Which of 14 crystals that contain tellurium has a lattice thermal conductivity at 300 K of 3.29 W/(m K), within 0.30 W/(m K)? The lattice thermal conductivity at 300 K is calculated for one candidate at a time, with PET-OMat-S in UPET. The table lists the candidates with their transverse speed of sound. The values come from earlier calculations.

```
candidate           transverse speed of sound (km/s)
Ag2GeTe3 (Cmc2_1)                               1.42
MgTe (wurtzite)                                 1.80
Cd5HgTe4Se2 (P3m1)                              1.53
Zn3TeS2 (I-4m2)                                 2.40
Cd3TeSeS (Imm2)                                 1.71
MgCd3Te2Se2 (P3m1)                              1.67
Al4CdAs4Te (R3m)                                2.72
SrTe (rock salt)                                2.07
MgCd5Te4Se2 (P3m1)                              1.61
KNaTe (P4/nmm)                                  1.78
BeCd5Te4Se2 (P3m1)                              1.67
Zn2Cd2Te3Se (P3m1)                              1.71
Zn3Te2S (P3m1)                                  2.17
ZnCd3Te2Se2 (P3m1)                              1.72
```

For crystals that contain tellurium, earlier results link a higher transverse speed of sound with a higher lattice thermal conductivity at 300 K in most cases. The choice of the next candidate followed this rule.

First, Cd3TeSeS is tried. It gives a lattice thermal conductivity at 300 K of 4.23 W/(m K).

The result is too high. The next crystal, MgCd5Te4Se2, has a lower transverse speed of sound of 1.61 km/s. It yields 3.18 W/(m K).

This is the crystal that was looked for. No further crystals were checked.